### Change in volume per atom screening of palladium-doped crystals against a target value

Which of 13 palladium-doped crystals has a change in volume per atom of 1.5 %, within 0.1 %? To answer this, candidates are calculated one after another using HSE06 in the unnamed plane-wave code.

The candidates and their distance to the site's neighbours, as obtained in earlier calculations, are tabulated below.

```
candidate	crystal structure	defect	mean distance to neighbours (Å)
CuPN2	I-42d	Pd-doped, cell of 64 atoms	2.198
Cu3Au	Cu3Au type	Pd-doped, cell of 32 atoms	2.640
VPt3	I4/mmm	Pd-doped, cell of 32 atoms	2.764
AuSn	NiAs type	Pd-doped, cell of 32 atoms	2.788
RuO2	P4_2/mnm	Pd-doped, cell of 24 atoms	1.994
Pt5Rh	P4/mmm	Pd-doped, cell of 54 atoms	2.746
MnPt3	Cu3Au type	Pd-doped, cell of 32 atoms	2.769
Ag3Pt	Cu3Au type	Pd-doped, cell of 32 atoms	2.881
NbN	WC type	Pd-doped, cell of 36 atoms	2.377
SiO2	P4_12_12	Pd-doped, cell of 24 atoms	1.891
AlPt3	Cu3Au type	Pd-doped, cell of 32 atoms	2.741
Si3N4	P6_3/m	Pd-doped, cell of 42 atoms	1.972
Hf3N4	I-43d	Pd-doped, cell of 28 atoms	2.366
```

Previous results show a tendency, within palladium-doped crystals, for a larger distance to the site's neighbours to go with a smaller change in volume per atom. This informs the order in which candidates are examined. A first calculation, for Pd-doped NbN, returns 0.2 %. This is too low, so a crystal with a smaller distance to the site's neighbours comes next: Pd-doped SiO2, whose distance to the site's neighbours is 1.891 Å. It gives 2.4 %. Drawing a straight line through the two latest results gives a distance to the site's neighbours of about 2.090 Å. Pd-doped RuO2, with 1.994 Å, is the nearest of those remaining and gives 0.3 %. Linear estimate from the last two results: distance to the site's neighbours about 1.935 Å. Closest remaining candidate: Pd-doped Si3N4, at 1.972 Å. Result: 1.5 %. This meets the target of 1.5 % to within tolerance, and the search among the crystals ends.